### Which strain along [110] under uniaxial stress gives PdRh (P4/mmm) the Fermi velocity I want

The question here is which strain along [110] under uniaxial stress gives PdRh (P4/mmm) a Fermi velocity of 3.387 ×10⁵ m/s, within 0.009 ×10⁵ m/s. I calculated it with PBE in CP2K 2026.2. Runs are possible at -3.6, -2.4, -1.2 and 0 % and at no other settings.

The first run, at -3.6 %, gives 3.257 ×10⁵ m/s. Since the starting setting was already an extreme one and the result was too low, I could only move in one direction. The next run, with -2.4 %, gives 3.309 ×10⁵ m/s. Right direction, not far enough yet. Next is -1.2 %, giving 3.361 ×10⁵ m/s. I kept going the same way, to 0 %, and got 3.408 ×10⁵ m/s. I stopped here without a setting that works. The neighbours -1.2 % and 0 % give results on either side of 3.387 ×10⁵ m/s, and neither falls within the tolerance. 0 % comes closest with 3.408 ×10⁵ m/s. Interpolating linearly between them gives about -0.5 %.